Target: a minimum optical phonon frequency of 153.72 cm⁻¹ (within 0.50 cm⁻¹) for Cu3Pd (Cu3Au type). The biaxial strain in the (111) plane is varied and each setting is calculated with PBEsol in the unnamed plane-wave code. The answer is limited to the computed settings, which are -1, 0, +1 and +2 %.

The first run, at 0 %, gives 152.35 cm⁻¹. Below target, direction unknown: a run at +2 % gives 134.99 cm⁻¹. The change moved away from the target. A run on the other side, at -1 %, gives 153.71 cm⁻¹. The result lies within the tolerance, and the search stops here.

The table that follows lists each run described above, in order.

| strain (%) | min. optical phonon at Γ (cm⁻¹) |
|---|---|
| 0 | 152.35 |
| 2 | 134.99 |
| -1 | 153.71 |